Calculations with PBE+D3(BJ) in VASP 6.6.1 are used to find at which strain along [1-100] under uniaxial stress the density of MoTeSe (P-6m2) comes to 7.673 g/cm³, within 0.005 g/cm³. Only the settings 0, +0.75, +1.5 and +2.25 % can be used.

The search begins at +2.25 %, which gives 7.566 g/cm³.

The value so far is too low. Since stretching a crystal usually lowers its density, the next setting is +1.5 %. It gives 7.601 g/cm³.

Drawing a straight line through the last two results gives about −0.04 %. At 0 %, the nearest setting, the result is 7.672 g/cm³.

That is close enough to 7.673 g/cm³. No further runs are needed.